Crystals of space group P3m1 that contain nitrogen: selection of a candidate by formation energy

Among 12 crystals of space group P3m1 that contain nitrogen, one with a formation energy within 0.0600 eV/atom of -1.6441 eV/atom is sought. Calculations are performed with PET-MAD-S 1.6 in UPET for a single candidate at a time. The candidates and their volume per atom, as known from earlier calculations, are given in the table below.

| candidate | volume per atom (Å³) |
|---|---|
| Ga5InAs2N4 | 15.541 |
| Li2TaNbN2Cl2 | 13.247 |
| Al3SbPN | 19.178 |
| Ga3SbPN | 19.641 |
| ScInBN3 | 9.874 |
| Al2GaInN4 | 11.905 |
| Y3Al3Ga2N8 | 13.407 |
| InCuNF | 15.236 |
| Al2InP2N | 18.615 |
| In3SbPN | 24.615 |
| ScAl5N6 | 11.049 |
| AlCuNF | 11.619 |

For crystals of space group P3m1 that contain nitrogen, earlier results indicate that the formation energy is mostly higher where the volume per atom is larger. This trend is used to choose the next candidate. AlCuNF is calculated first. Its formation energy is -1.4984 eV/atom. The value is above the target. A smaller volume per atom is therefore sought, and ScAl5N6 (11.049 Å³) is calculated next, giving -1.6431 eV/atom. The search among the crystals is therefore complete, with this crystal meeting the target of -1.6441 eV/atom.